## Selection from single layers by electron affinity

Calculations with PBEsol in PySCF are made one candidate at a time to find which of 13 single layers has an electron affinity of 2.3 eV, within 0.2 eV. The table lists the band gap of the candidates, as obtained in earlier calculations.

| candidate | band gap (eV) |
|---|---|
| SnBiSbTe4 | 0.65 |
| BN | 4.62 |
| Sb2O3 | 3.42 |
| MnBiSbSe4 | 0.35 |
| SnBi2Te4 | 0.63 |
| Bi2Te3 | 0.92 |
| AlBN2 | 3.86 |
| NiCl2 | 1.11 |
| GeBi2Te4 | 0.78 |
| PbBi2Te4 | 0.87 |
| Hf4Se3S5 | 0.65 |
| Al3BN4 | 3.16 |
| Sn2TeSe | 0.51 |

In earlier results for single layers, the electron affinity is mostly smaller when the band gap is larger. This relation is used to select the next candidate.

The search starts with NiCl2, which gives 5.4 eV. Too high. Moving to a larger band gap, the next candidate is BN (4.62 eV), with a result of 1.4 eV. A straight line through the last two results puts the target at a band gap of about 3.83 eV. Of the remaining candidates, AlBN2 comes nearest (3.86 eV) and gives 1.5 eV. Too low. Moving to a smaller band gap, the next candidate is Al3BN4 (3.16 eV), with a result of 2.2 eV. The search ends here, since this crystal meets the target within the tolerance.